## Determination of the biaxial strain in the (001) plane required for a target in-plane stress in TaC (rock salt)

The aim was to identify the biaxial strain in the (001) plane at which TaC (rock salt) has an in-plane stress of -13.98 GPa, within 1.00 GPa. To this end, rVV10 calculations were carried out with Quantum ESPRESSO. The search is limited to the values -1.6, -0.8, +0.8 and +1.6 %, at which calculations can be performed.

A first run at +1.6 % gave 11.67 GPa.
The value obtained so far was too high. Since more stretching needs more tensile stress, the search moved to -0.8 %, which gave -6.85 GPa.
The target is reached at about -1.72 % according to a straight line through the last two results. At -1.6 %, the closest available setting, -14.37 GPa was found.
The target of -13.98 GPa is thus met within the tolerance, and the search was concluded after three runs.